This search goes through 10 crystals that contain phosphorus one at a time, calculating the band gap with HSE06@PBE in GPAW, until one reaches 7.54 eV within 0.20 eV. The crystal structures had been relaxed beforehand with PBE. For guidance, the known mean atomic mass of each candidate:

```
candidate     structure  mean atomic mass (u)
Al2Ga3Sb4P           Cm                 78.11
AlGa2As2P         I-4m2                 57.87
Ba3CdP2O         P4/mmm                 86.05
AlGaPN       I2_12_12_1                 35.42
SrLi2MgP2O8         P-3                 22.55
Al6Sb3As2P         P31m                 59.00
SnPO3            P2_1/c                 39.54
Zr2As3PS12           Pm                 45.72
Ga3InP4            P3m1                 55.99
AlGa2P3            C222                 43.23
```

The choice is steered by earlier results for crystals that contain phosphorus, in which mean atomic mass and band gap mostly move in opposite directions, a higher mean atomic mass going with a smaller band gap.

First up is AlGaPN, which gives 2.61 eV. That is too low, so a crystal with a lower mean atomic mass is next: SrLi2MgP2O8, whose mean atomic mass is 22.55 u. It gives 7.53 eV. This is the crystal we were looking for, so the search stops here.